Task: find the share of O replaced by N that gives ScGaO3 (C2/m) a lattice parameter c of 6.029 Å, within 0.004 Å. The answer comes from PBEsol calculations done in VASP. A run can be set up at 0, 5.56, 8.33 and 16.67 %, but not at any other setting.

Starting at 5.56 %, the calculation gives 5.973 Å. This is below the target, and one run cannot tell which way to move. A second run at 8.33 % gives 5.987 Å.

A straight line through the last two runs reaches the target at about 16.6 %. The nearest available setting is 16.67 %, which gives 6.029 Å. This is within the tolerance. The search is complete.

The following table gives each run in sequence, from first to last.

| share replaced (%) | c (Å) |
|---|---|
| 5.56 | 5.973 |
| 8.33 | 5.987 |
| 16.67 | 6.029 |